On the dependence of the effective electron mass of GeSe (single layer) on biaxial strain in its plane

At which biaxial strain in its plane does the effective electron mass of GeSe (single layer) reach 0.19 mₑ, within 0.01 mₑ? Calculations with PBE in GPAW 26.7.0 are used to answer this. Calculations are available at 0, +1.5, +3 and +6 % and at no other settings.

The search opens with a run at +6 %, which gives 0.33 mₑ.

The first run was placed at one end of the range of settings, and its result came out too high. Only settings on one side are left to try, so the search moves to +1.5 %, which gives 0.22 mₑ.

The linear estimate from the last two runs is about +0.3 %, and the nearest available setting, 0 %, yields 0.19 mₑ.

That is close enough to the target of 0.19 mₑ, so no further run is needed.